Here we search for the biaxial strain in its plane that gives InBi2SbTe6 (single layer) a film height of 7.42 Å, to within 0.01 Å. The calculations are done with PBE, using GPAW. The settings available to us are limited to 0, +0.5, +1 and +2 %, so the search has to stay within these values.

We begin at 0 %. This first run gives 7.46 Å. A value that is too high at an extreme setting narrows the search a good deal: only the settings on one side are left. Following this, we move on to +1 %. The calculation gives 7.38 Å.

The last two runs define a straight line, and that line reaches the target near +0.50 %. The closest setting on offer is +0.5 %. It gives 7.42 Å. With 7.42 Å at +0.5 %, we have met the target of 7.42 Å. The search took three runs.